We search for the pressure that brings the elastic constant C12 of ZrB2 (P6/mmm) to 66.0 GPa within 0.9 GPa, using PBEsol in Quantum ESPRESSO 7.5. Runs are available at 0, 2.5, 5, 7.5 and 10 GPa and at no other setting.

The search begins at 0 GPa, which gives 57.5 GPa.

The opening run at the edge of the range returns a value below the target. That leaves settings on one side only, and 5 GPa comes next, with a result of 66.3 GPa. This is within the tolerance, so the search ends.